# The strain normal to the plane of ZrHf2TiN4 (C2/m) as a function of biaxial strain in the (100) plane

The question is this. At which biaxial strain in the (100) plane does the strain normal to the plane of ZrHf2TiN4 (C2/m) reach −1.747 %, within 0.200 %? We answer it with calculations using r2SCAN in VASP. Runs can only be made at -3, -1.5, +1.5 and +3 %.

At −3 %, the starting point, the value comes out as 2.400 %. Here the result is too high. Since a crystal that is stretched in a plane usually gets thinner across it, we can tell where to look rather than guess. The next run uses −1.5 %, and it yields 1.201 %. A linear estimate from the last two runs puts the target at about +2.2 %. The closest setting we can use is +1.5 %, and it gives −1.138 %. The change helped, yet the target is still ahead. The next run, at +3 %, yields −2.175 %. No available setting meets the target. Between the neighbours +1.5 % and +3 % the result crosses −1.747 %, but both miss it by more than the tolerance. The nearer one is +3 %, which gives −2.175 %. Drawing a straight line between them, we would expect the target at about +2.4 %.